Among 15 crystals of two elements, I searched for one whose band gap is 1.818 eV to within 0.200 eV. Each candidate was calculated separately with r2SCAN+D3(BJ) in GPAW. Structural relaxation was done separately, with r2SCAN, before these runs. For every candidate, the mean atomic mass was known beforehand. It is listed below.

```
candidate             mean atomic mass (u)
Ge3Sn (P3m1)                            84
Na2S3 (Cmc2_1)                          28
SiO2 (P6_222)                           20
Mg2Sn (antifluorite)                    56
AlSb (zinc blende)                      74
SiO2 (Fd-3m)                            20
GeSn (wurtzite)                         96
MgAl2 (I4/mmm)                          26
GaN (P4_2/mnm)                          42
InSe (rock salt)                        97
Ag2Se (antifluorite)                    98
Ga2Te3 (Imm2)                          104
Li2S3 (Cmc2_1)                          22
BaAu5 (P6/mmm)                         187
SiS2 (Fd-3m)                            31
```

Earlier results for crystals of two elements link the two properties: a higher mean atomic mass mostly means a smaller band gap. I pick the candidate accordingly. Starting candidate: MgAl2, result 0.000 eV. To bring the value up, I picked SiO2 (Fd-3m), with a lower mean atomic mass (20 u), and got 6.081 eV. The result is above the target. Next came Li2S3, with a higher mean atomic mass of 22 u, which gave 1.788 eV. This is the crystal the search was meant to find, and no further candidates need checking.